The search is for a crystal among 12 crystals that contain titanium whose formation energy is -0.4703 eV/atom, within 0.1000 eV/atom. Candidates are calculated one at a time with LDA in Quantum ESPRESSO. The volume per atom of every candidate is known from previous calculations and is collected in the following table.

```
candidate                  volume per atom (Å³)
TiAl2 (Cmmm)                             15.106
BaSrTi2O6 (Fm-3m)                        11.900
BaTiS3 (cubic perovskite)                20.998
La2TiMnO6 (Fm-3m)                        11.036
ZrHfTiN3 (P3m1)                          10.580
TiFe2O4 (spinel)                         10.238
HfTiPb2O6 (Fm-3m)                        12.617
TiNbC (R3m)                              13.044
TiAl3 (I4/mmm)                           15.128
SrCaTi2O6 (P4/mmm)                       11.258
TiAlRu2 (Heusler)                        13.364
TiTaPN (I-4m2)                           12.654
```

Earlier results for crystals that contain titanium show that those with a larger volume per atom mostly have a higher formation energy. This relation guides the choice among the candidates. TiNbC is taken first, with a result of -0.5984 eV/atom. This is too low, so a crystal with a larger volume per atom comes next: TiAlRu2, with a volume per atom of 13.364 Å³. It gives -0.7479 eV/atom. Against the rule of thumb, TiAlRu2 moved the value away from the target. The volume per atom alone does not decide the result, and the search continues. Since the value is too low, TiAl2 is chosen next for its larger volume per atom of 15.106 Å³. It yields -0.4595 eV/atom. The result agrees with -0.4703 eV/atom within the tolerance, which identifies this crystal as the one sought.